For Si2SnC (Pmm2), we look for the pressure at which the lattice parameter c equals 5.4900 Å within 0.0060 Å. Each run uses PET-OMAD-S in UPET 0.3.1. Our calculations admit no settings other than 0, 3, 6, 9 and 12 GPa.

At 0 GPa, the starting point, the calculation yields 5.5259 Å. So far the value is too high. Given that pressure usually shortens the lattice parameters, the search turns to 6 GPa, where the calculation yields 5.4737 Å. A straight line through the last two runs reaches the target at about 4.1 GPa. The nearest available setting is 3 GPa, and it gives 5.5022 Å. The target 5.4900 Å falls between the results for 3 GPa and 6 GPa, which neighbour each other among the settings. Since neither result lies within the tolerance, the search ends with 3 GPa as the closest setting, at 5.5022 Å. A straight line between the two results reaches the target near 4.3 GPa.